Among 14 sulfur-doped crystals, we looked for one with a change in volume per atom of −1.740 %, allowing 0.300 %, and evaluated the candidates one by one with r2SCAN in the unnamed code.

The distance to the site's neighbours of every candidate is available from earlier calculations and is collected here.

```
candidate,crystal structure,defect,mean distance to neighbours (Å)
SrSiO3,C2/c,"S-doped, cell of 30 atoms",2.037
Al2In2PN3,Cm,"S-doped, cell of 32 atoms",2.352
Zn3Al2Se6,R3,"S-doped, cell of 44 atoms",2.374
Sr2Cu3O5,Cmmm,"S-doped, cell of 40 atoms",2.095
YAlAsP,Pmm2,"S-doped, cell of 32 atoms",2.611
MgGeN2,R-3m,"S-doped, cell of 28 atoms",2.343
Ge,P6_3/mmc,"S-doped, cell of 32 atoms",2.552
Ti3Se4,P6_3/m,"S-doped, cell of 28 atoms",2.460
LiTaO3,R3c,"S-doped, cell of 40 atoms",2.348
Mg2AlAgTe4,I-42m,"S-doped, cell of 40 atoms",2.490
MgWO4,P2/c,"S-doped, cell of 24 atoms",2.167
AlP,NiAs type,"S-doped, cell of 48 atoms",2.577
HfB2,P6/mmm,"S-doped, cell of 54 atoms",1.990
ZrTe,WC type,"S-doped, cell of 36 atoms",2.786
```

For sulfur-doped crystals, earlier results show a smaller change in volume per atom mostly where the distance to the site's neighbours is larger, so this trend guides the search.

We started with S-doped SrSiO3, which gives 4.934 %.

The value is above the target, and the next candidate therefore has a larger distance to the site's neighbours. For S-doped Mg2AlAgTe4, with 2.490 Å, the result is −1.908 %.

This lies within the tolerance around the target of −1.740 %, so this crystal is the one sought, found after two runs.